Locating the pressure at which HfTi2TaSi4 (Pmm2) attains a target volume per atom

Calculations with PBE, performed in GPAW, are used to determine the pressure at which the volume per atom of HfTi2TaSi4 (Pmm2) equals 15.5 Å³ to within 0.1 Å³. Within this study, a crystal can be evaluated at 0, 3, 6 and 9 GPa only.

Starting at 0 GPa, one obtains 15.9 Å³. The result up to this point is too high. Given that pressure lowers the volume per atom, the setting 6 GPa is examined next. It gives 15.2 Å³. A straight line through the last two results reaches the target at about 3.4 GPa. The nearest available setting, 3 GPa, gives 15.5 Å³. This is within the tolerance around the target, and no further runs are needed. The search required three runs in total.